Selecting a candidate by maximum zone-centre phonon frequency without LO shift from crystals of space group Imm2

Using UPET with PET-OMat-S, 10 crystals of space group Imm2 are screened one at a time for a maximum zone-centre phonon frequency without LO shift of 629 cm⁻¹, within 20 cm⁻¹. Listed below is the mean atomic mass of each candidate, known in advance.

```
candidate  mean atomic mass (u)
GaIn2P3                   65.38
ZrNb2CN2                  52.84
MnPtTe2                  126.30
ZrHfNbN3                  67.44
Ti3MoN2                   44.59
GaIn2Sb3                 110.77
Pb3TeSeS                 143.37
ZrHfTi3N5                 48.34
GaIn2As3                  87.35
InB2Sb3                   83.62
```

Guided by earlier results for crystals of space group Imm2, where a higher mean atomic mass mostly came with a lower maximum zone-centre phonon frequency without LO shift, the search picks candidates accordingly.

The first candidate is ZrHfNbN3, and its maximum zone-centre phonon frequency without LO shift comes out as 531 cm⁻¹. Since the result falls short, ZrHfTi3N5 is chosen for its lower mean atomic mass of 48.34 u. Result: 566 cm⁻¹. The value is below target. A lower mean atomic mass should help, so Ti3MoN2 (mean atomic mass 44.59 u) was run next and gives 633 cm⁻¹. Since this crystal fits, the search stops after three runs.